## Matching a required mean nearest-neighbour distance of Rh2Ir (CdI2 type) through the biaxial strain in the (0001) plane

I wanted to know at which biaxial strain in the (0001) plane the mean nearest-neighbour distance of Rh2Ir (CdI2 type) would come to 2.6931 Å, within 0.0030 Å. This was worked out with PBE calculations in VASP 6.6.1. Runs were possible only at the settings -2.4, -1.6, -0.8 and 0 %, so the calculations were limited to these values.

I started at 0 %, which gave 2.7143 Å.

At this point the value was too high. From physics, stretching a crystal usually moves its atoms apart. Following this, -1.6 % was run next and gave 2.6734 Å.

A linear estimate from the last two runs put the target at about -0.83 %. The closest setting available was -0.8 %, and the run there gave 2.6952 Å.

This result was close enough to the target of 2.6931 Å, and the search was stopped after three runs.